### Screening crystals that contain antimony for a given effective hole mass

Which of 11 crystals that contain antimony has an effective hole mass of 1.70 mₑ, within 0.06 mₑ? The effective hole mass is calculated for one candidate at a time with PBE+D3(BJ) in VASP 6.6.1. Known from earlier work, the band gap of each candidate is shown below.

| candidate | structure | band gap (eV) |
|---|---|---|
| Bi4Sb4TeSe5S6 | Pm | 0.46 |
| SbI3Cl3F5 | P1 | 1.41 |
| BiSbTe3 | Pmc2_1 | 0.35 |
| Al4Sb3As | P-43m | 0.79 |
| ScBi2SbSe6 | R3m | 0.43 |
| BiSbTeSeS | R3m | 0.73 |
| SbSeS | C2/m | 0.60 |
| Sb2Se2S | Pnma | 0.89 |
| Sb4Te3S3 | P2_1/m | 0.35 |
| CdSbS3 | C2/m | 0.75 |
| TaSbCl8 | Cmmm | 1.09 |

Within crystals that contain antimony, earlier results link a larger band gap to a larger effective hole mass in most cases. This points the search to the next candidate. Starting with Al4Sb3As, we obtain an effective hole mass of 0.18 mₑ. To raise the result, we choose TaSbCl8, whose band gap of 1.09 eV is larger. The calculation gives 0.83 mₑ. The result is below the target. We turn to SbI3Cl3F5, whose band gap is larger at 1.41 eV, and obtain 4.65 mₑ. No crystal meeting the condition was found in three runs. Taken together with the guiding rule, the results narrow the wanted band gap to the interval between 1.09 eV and 1.41 eV. The untried candidates all lie outside it, so the search ends. The closest value obtained was 0.83 mₑ, for TaSbCl8.